A search was made for the biaxial strain in the (11-20) plane at which the mean nearest-neighbour distance of HfTi2N3 (P-3m1) equals 2.1638 Å to within 0.0010 Å, using MACE-MPA-0 as implemented in MACE 0.3.16. Only the settings -1.6, -0.8, 0, +0.8 and +1.6 % can be examined, as the runs are restricted to these values.

The search begins at +0.8 %, where the value is 2.1662 Å. It is known that stretching a crystal usually moves its atoms apart. As the result so far was too high, the search continued with 0 %, yielding 2.1634 Å.

That result falls within the tolerance, which brought the search to an end. Interpolated between the runs, the setting for exactly 2.1638 Å lies at about +0.114 %.